Screening of crystals of four elements for a target value of minimum direct gap

A crystal with a minimum direct gap of 5.360 eV, within a tolerance of 0.100 eV, is sought among 11 crystals of four elements. Calculations are performed one crystal at a time, with PBEsol0 in the unnamed plane-wave code. The crystal structures used here had previously been relaxed with PBE.

The table below lists the candidates together with their mean atomic mass, which is available beforehand.

| candidate | structure | mean atomic mass (u) |
|---|---|---|
| Sr2MgWO6 | I4/m | 47.94 |
| HfGe2SnO8 | Cm | 47.54 |
| Ba2ZnMoO6 | Fm-3m | 53.20 |
| Sc2SiGeO7 | Cm | 27.51 |
| Na4SiGeO6 | Cm | 24.06 |
| ZnPb2Se2S | I-4m2 | 111.63 |
| Li2NbSbO6 | R3 | 32.45 |
| AlInSbAs | P3m1 | 84.62 |
| Y2TaPO8 | Cm | 43.14 |
| TaBi2PO8 | Cm | 63.16 |
| LaLu2BiO6 | P-3m1 | 79.38 |

Earlier results for crystals of four elements show that those with a higher mean atomic mass mostly have a smaller minimum direct gap. This is used to guide the choice of candidates.

Starting with Ba2ZnMoO6, a value of 4.318 eV was obtained. Being below the target, the result points to a lower mean atomic mass. For Li2NbSbO6 (mean atomic mass 32.45 u), the calculation gave 5.313 eV. The target of 5.360 eV is thereby met within the tolerance, and this crystal is identified as the one sought.